This search aims to find which of 13 films that contain tungsten reaches a work function of 3.862 eV, to within 0.050 eV. The calculations use PBE in CP2K, one crystal after another.

What earlier calculations tell us about the mean nearest-neighbour distance of the candidates is summarised in this table.

| candidate | crystal structure | film | mean nearest-neighbour distance (Å) |
|---|---|---|---|
| ReW2(001) | Fmmm | 6.6 Å | 2.657 |
| WMoO4(010) | Cmmm | 3.5 Å | 1.953 |
| Ta2WN3(11-20) | – | 9 Å, W at the surface | 2.143 |
| Al2WMoSi2(100) | – | 8 Å, Al at the surface | 2.605 |
| WSi2(0001) | P6_422 | 6.6 Å | 2.531 |
| WGe2(001) | I4/mmm | 4.1 Å | 2.687 |
| Nb2W4Mo3(001) | – | 14 Å, Nb at the surface | 2.729 |
| WP2(010) | Cmc2_1 | 5.6 Å | 2.318 |
| Cs2WCl6(111) | Fm-3m | 18.3 Å | 2.686 |
| CrW4(0001) | R-3m | 13.5 Å | 2.611 |
| TaWSi4(010) | Cmmm | 4.0 Å | 2.539 |
| TiV2W(110) | Heusler | 6.5 Å | 2.599 |
| WSiGe(001) | Cmcm | 11.5 Å | 2.569 |

Among films that contain tungsten, the mean nearest-neighbour distance and the work function tend to move in opposite directions in earlier results, so a larger mean nearest-neighbour distance points to a smaller work function. This helps decide where to look.

To start with, Ta2WN3(11-20) is calculated and gives 4.732 eV. The value lies above the target. A larger mean nearest-neighbour distance is needed, and WSi2(0001), with 2.531 Å, gives 4.564 eV. Being too high, the result points towards a larger mean nearest-neighbour distance, so Nb2W4Mo3(001) is tried next. Its mean nearest-neighbour distance is 2.729 Å, and it yields 3.753 eV. Joining the last two results with a straight line points to a mean nearest-neighbour distance of about 2.702 Å. Among those still untried, WGe2(001) (2.687 Å) is nearest, and its result is 4.427 eV. After four runs, the search ends without a match. Judging by the results gathered so far and the rule that steered the search, the crystal we are looking for should have its mean nearest-neighbour distance somewhere between 2.687 Å and 2.729 Å, yet none of the candidates still untried falls in that window. The nearest result came from Nb2W4Mo3(001), at 3.753 eV.